A target mean nearest-neighbour distance among crystals of space group P-62m

The task is to find, among 13 crystals of space group P-62m, one with a mean nearest-neighbour distance of 2.663 Å, give or take 0.030 Å. Each candidate is calculated in turn with PBE in VASP.

We already know the mean atomic mass of all candidates. Here it is:

```
candidate    mean atomic mass (u)
ScHf5                       156.2
FeAgP                        64.9
GaHg2                       157.0
PdReAs                      122.5
Zr3Co3Si2Ge                  64.4
TaNb3V2N6                    53.8
FeAuP                        94.6
AlRu3W3Si2                  104.2
Co6Si2Ge                     53.6
HfRhSi                      103.2
Ni6Pb2B                      86.4
ZrHfFe2Si2                   72.9
FeCuP                        50.1
```

Past calculations on crystals of space group P-62m point to a trend. A higher mean atomic mass mostly comes with a larger mean nearest-neighbour distance. This guides the choice of candidates.

We start with TaNb3V2N6. The calculation gives 2.165 Å. The result is too low. The next pick is PdReAs, with a higher mean atomic mass of 122.5 u. It returns 2.648 Å. This crystal is the one the search was looking for.